Tuning the strain normal to the plane of Co2Ni3Si10 (R-3m) by biaxial strain in the (0001) plane

The search concerns Co2Ni3Si10 (R-3m) and asks which biaxial strain in the (0001) plane brings its strain normal to the plane to -1.311 %, within 0.100 %. The answer is obtained from MACE-MPA-0 calculations in MACE. Calculations are available only at -1.6, -0.8, +0.8 and +1.6 %.

The first run, at +0.8 %, gives -0.668 %. The value obtained so far is too high. Since a crystal that is stretched in a plane usually gets thinner across it, the next setting is +1.6 %, which gives -1.278 %. This lies within the tolerance, and no further runs are required.